**The thickness of a film with (111) faces that gives CdF2 (fluorite) a chosen electron affinity**

We seek the thickness of a film with (111) faces for which the electron affinity of CdF2 (fluorite) equals 4.570 eV within 0.007 eV. The calculations are done with HSE06@PBE using GPAW 26.7.0. Structural relaxation was done separately, using r2SCAN. Runs were possible only at the settings 6.2, 9.3, 12.5 and 15.6 Å.

At 9.3 Å, the calculation yields 4.642 eV. The result is above the target. With only one point, the direction is unknown. A run at 6.2 Å gives 4.571 eV. With 4.571 eV at 6.2 Å, the target is met. Two runs were needed in all.